### Biaxial strain in the (11-20) plane required for a given maximum zone-centre phonon frequency without LO shift in MgO (wurtzite)

The search determines the biaxial strain in the (11-20) plane at which the maximum zone-centre phonon frequency without LO shift of MgO (wurtzite) reaches 519 cm⁻¹ to within 1 cm⁻¹, using MACE-MPA-0 calculations in MACE. Results are available solely for -3, -1.5, 0, +1.5 and +3 %.

A first calculation at -3 % yields 522 cm⁻¹.

Since the result at the extreme setting was already too high, the search continues on the one remaining side with -1.5 %, which gives 519 cm⁻¹.

This meets the target within the tolerance and concludes the search.